Finding the biaxial strain in the (001) plane that gives Ti7NiSi8 (Cm) its target volume per atom

We want the biaxial strain in the (001) plane at which the volume per atom of Ti7NiSi8 (Cm) comes to 14.58 Å³, give or take 0.03 Å³. Calculations with PBE in VASP should tell us. The settings available for runs are -4.5, -3, -1.5 and 0 %, and only those.

First up is 0 %, giving 14.73 Å³. So far the result is too high. We know that stretching a crystal usually gives it more volume, so that points to -1.5 % as the next setting. It gives 14.57 Å³.

Close enough to the target of 14.58 Å³, so we are done after two runs. An interpolation between the runs gives about -1.41 % as the setting for exactly 14.58 Å³.